Screening films that contain aluminium for a target electron affinity

In this exercise, we search 10 films that contain aluminium for one with an electron affinity of 3.52 eV, to within 0.06 eV. Each candidate is calculated separately with PBEsol+D3 in GPAW. For the geometry, we used structures that had already been relaxed with r2SCAN.

Earlier calculations give the band gap of each candidate, listed in the table below.

```
candidate        crystal structure    film  band gap (eV)
Al2InBP4(11-20)               P3m1   3.8 Å            1.3
AlGa4Sb5(100)                 Imm2   4.3 Å            1.0
AlSb(110)              zinc blende  13.2 Å            0.7
AlP(110)               zinc blende  17.4 Å            1.1
Al2GaN3(11-20)               P-3m1   7.3 Å            0.3
AlN(10-10)                wurtzite  16.2 Å            2.8
InAlSb2(11-20)                 R3m   6.7 Å            0.2
Al2GaAs3(11-20)               P3m1   8.0 Å            1.1
MgAl2C2(10-11)               P-3m1  10.5 Å            1.6
GaAlN2(010)                     Cm   7.9 Å            2.2
```

To choose the next candidate, we use a trend seen in earlier results for films that contain aluminium: those with a larger band gap mostly have a smaller electron affinity.

1. The first candidate is Al2GaN3(11-20), and its electron affinity comes out as 4.34 eV.
2. The result is above the target. We therefore pick a crystal with a larger band gap, AlP(110) (1.1 eV), and get 4.47 eV.
3. The result for AlP(110) moved away from the target, against the rule of thumb. So the band gap is not all that counts. We continue the search. We need a lower result, which points to a larger band gap. GaAlN2(010), with 2.2 eV, gives 3.52 eV.

That is close enough to the target of 3.52 eV, so the search ends with this crystal after three runs.